Looking for a crystal with a chosen electron affinity among films with (11-20) faces

My aim was to find a crystal among 10 films with (11-20) faces with an electron affinity of 4.06 eV, allowing a deviation of 0.07 eV. Each candidate was calculated separately with PBE in VASP. The atomic positions and cell shapes come from a relaxation that I had done before with PBEsol. From earlier calculations, I already knew the band gap of each candidate. These values are listed here:

| candidate | crystal structure | film | band gap (eV) |
|---|---|---|---|
| MgO2(11-20) | R-3m | 7.9 Å | 2.3 |
| Al2CS(11-20) | P3m1 | 5.2 Å | 0.8 |
| NaBiS2(11-20) | R-3m | 8.0 Å | 1.8 |
| GaAlAs2(11-20) | R3m | 10.0 Å | 0.8 |
| BaTaSbO6(11-20) | P312 | 5.4 Å | 2.6 |
| LiCuBrCl(11-20) | P3m1 | 5.8 Å | 2.5 |
| La2ScAlO6(11-20) | R-3 | 8.3 Å | 3.6 |
| Al2Ga3P4N(11-20) | R3m | 7.5 Å | 1.5 |
| SiC(11-20) | wurtzite | 6.2 Å, H-capped | 3.4 |
| GaInAs2(11-20) | R3m | 10.4 Å | 0.8 |

My choice was guided by a trend in earlier results for films with (11-20) faces: those with a larger band gap mostly have a smaller electron affinity.

1. I began the search with GaAlAs2(11-20) and obtained 4.36 eV.
2. Because the result was too high, I looked for a larger band gap and chose Al2Ga3P4N(11-20) at 1.5 eV. I got 4.08 eV.

So this is the crystal I was searching for, and I stopped at this point.